### Identification of a crystal of prescribed band gap among crystals that contain magnesium

A band gap of 2.92 eV, to within 0.20 eV, is sought among 8 crystals that contain magnesium. One candidate at a time is calculated with HSE06 in VASP 6.6.1. Structural relaxation was carried out in advance with PBE. The candidates are listed below together with their known mean atomic mass.

```
candidate   structure  mean atomic mass (u)
MgCdTeS           R3m                  74.1
MgZnO2             Pm                  30.4
MgSc6HfO12         C2                  33.2
MgCr4Se8          R3m                  66.5
MgZn3Cd2O6       P3m1                  45.1
Mg2PBr           P3m1                  39.9
MgZnCd2Te4         Cm                 103.1
Ca2MgCdF8        Pmm2                  30.7
```

For crystals that contain magnesium, a smaller band gap has mostly been found together with a higher mean atomic mass in earlier results, and candidates are chosen on this basis.

Starting with MgSc6HfO12, the result is 5.38 eV.

Since the result is too high, a higher mean atomic mass is required. The candidate MgCr4Se8 (66.5 u) gives 0.00 eV.

A straight line through the last two results puts the target at a mean atomic mass of about 48.4 u. Of the candidates left, MgZn3Cd2O6 comes nearest, at 45.1 u. It gives 1.44 eV.

As the value lies below the target, Mg2PBr is selected, having a lower mean atomic mass of 39.9 u. It gives 2.63 eV.

On the basis of the results obtained and the rule by which the search was guided, the wanted crystal is expected to have a mean atomic mass between 33.2 u and 39.9 u. No untried candidate falls within this range, and the search is therefore closed without a match. The closest result, 2.63 eV, was obtained for Mg2PBr.